Among 13 crystals that contain aluminium, one is sought whose effective electron mass lies within 0.01 mₑ of 0.55 mₑ. Each candidate is calculated in turn with r2SCAN+rVV10 in VASP. The crystal structures had been relaxed beforehand with r2SCAN. The table below lists the minimum direct gap of each candidate, taken from earlier calculations.

| candidate | structure | minimum direct gap (eV) |
|---|---|---|
| AlGaIn2O6 | Cm | 2.541 |
| YAl4N5 | I4/mmm | 1.149 |
| KHf2AlO6 | Amm2 | 3.533 |
| Al3B5N8 | P3m1 | 5.825 |
| Ga3AlN4 | Cm | 2.860 |
| TaVAl2O8 | P2 | 2.135 |
| Sc2AlGaO6 | Cm | 4.588 |
| Al4SeC2S | I-4 | 1.827 |
| Al2O3 | R-3c | 7.133 |
| AlB4N5 | R3m | 4.631 |
| Al2CO | I-42d | 2.712 |
| AlGa5Sb6 | P3m1 | 0.478 |
| Al4As2PN | Cm | 0.379 |

For crystals that contain aluminium, previous results show that the effective electron mass is mostly larger where the minimum direct gap is larger. The next candidate is chosen with this in mind.

First to be calculated is Al4As2PN, with 0.23 mₑ. This is too low, so a crystal with a larger minimum direct gap is taken next: Al4SeC2S, with 1.827 eV. It gives 0.31 mₑ. The last two results, taken on a straight line, point to a minimum direct gap of about 6.171 eV. The next candidate is therefore Al3B5N8 (5.825 eV), giving 0.55 mₑ. That identifies the crystal in question, and the search stops here.